The search looks among 11 crystals that contain gallium for one with a Young's modulus of 138.9 GPa, within 4.0 GPa. Candidates are calculated one by one with LDA in SIESTA 5.4.2. Below is the mean nearest-neighbour distance of each candidate, taken from earlier calculations.

| candidate | mean nearest-neighbour distance (Å) |
|---|---|
| Ga2TeS (R-3m) | 2.70 |
| LiGa2Co (Heusler) | 2.48 |
| GaInSb2 (P4/mmm) | 2.93 |
| Ga3InSe4 (P3m1) | 2.49 |
| LiGa2Ir (Heusler) | 2.59 |
| GaAs (zinc blende) | 2.44 |
| LiGa2Rh (Heusler) | 2.58 |
| ZnGa4CdO8 (F-43m) | 1.99 |
| AlGaS3 (R32) | 2.37 |
| GaAlP2 (P-4m2) | 2.35 |
| LiGa (Fd-3m) | 2.63 |

Earlier data on crystals that contain gallium show that the Young's modulus is mostly lower where the mean nearest-neighbour distance is larger. This holds for crystals that contain gallium and directs the search.

1. A first calculation for Ga3InSe4 yields 54.0 GPa.
2. Too low, so the search moves to a smaller mean nearest-neighbour distance. ZnGa4CdO8, with 1.99 Å, gives 184.2 GPa.
3. With the value too high, the next candidate is GaAlP2, with a larger mean nearest-neighbour distance (2.35 Å). It yields 126.6 GPa.

Closest result: GaAlP2, with 126.6 GPa. According to the results and the search rule, the wanted mean nearest-neighbour distance lies between 1.99 Å and 2.35 Å. None of the untried candidates has a value there.